# Results of the change in volume per atom search over indium-doped crystals

The question was which of 13 indium-doped crystals has a change in volume per atom of 3.26 %, within 0.20 %. I calculated the change in volume per atom one candidate at a time with PBE in VASP 6.6.1.

From calculations done before, the distance to the site's neighbours of each candidate is as follows:

```
candidate  crystal structure                                                             defect  mean distance to neighbours (Å)
Cr2CuSe4              spinel                                         In-doped, cell of 28 atoms                            2.593
Mg5Ge                    R32                                         In-doped, cell of 24 atoms                            3.170
ZnAu               CsCl type                                         In-doped, cell of 32 atoms                            2.868
Mg8SiGe3               Pm-3m                                         In-doped, cell of 24 atoms                            2.820
Zn4TeSe3               P-43m                                         In-doped, cell of 32 atoms                            2.789
Si3GeO8                 Cmmm                                         In-doped, cell of 24 atoms                            2.075
ZnSiN2                  P3m1                                         In-doped, cell of 36 atoms                            2.106
Si2GeN4                   Cc                                         In-doped, cell of 28 atoms                            2.074
SiGe3                   P3m1                                         In-doped, cell of 36 atoms                            2.613
SnSiO4                C222_1                                         In-doped, cell of 24 atoms                            2.056
Y3SiBrN4               P-43m                                         In-doped, cell of 36 atoms                            2.519
LiMg2Pt                 R-3m  In-doped, +2% biaxial strain in the (111) plane, cell of 32 atoms                            2.900
Si3C                     R3m                                         In-doped, cell of 28 atoms                            2.347
```

The guide here was a trend from earlier results for indium-doped crystals, in which a larger distance to the site's neighbours mostly comes with a smaller change in volume per atom.

1. The first candidate was In-doped Mg8SiGe3, and its change in volume per atom came out as 1.14 %.
2. With the result too low, In-doped Y3SiBrN4 came next because of its smaller distance to the site's neighbours (2.519 Å). It gave -0.01 %.
3. Against the rule of thumb, In-doped Y3SiBrN4 took the result further from the target, which shows that the distance to the site's neighbours isn't all that matters. Since the result was too low, I moved to a crystal with a smaller distance to the site's neighbours, In-doped SnSiO4 (2.056 Å), and got 6.17 %.
4. The last two results, joined by a straight line, point to a distance to the site's neighbours of about 2.274 Å. Among those left, In-doped Si3C is closest with 2.347 Å. Its result was 3.27 %.

That matches the target of 3.26 %, so the search among the crystals ended here after four runs.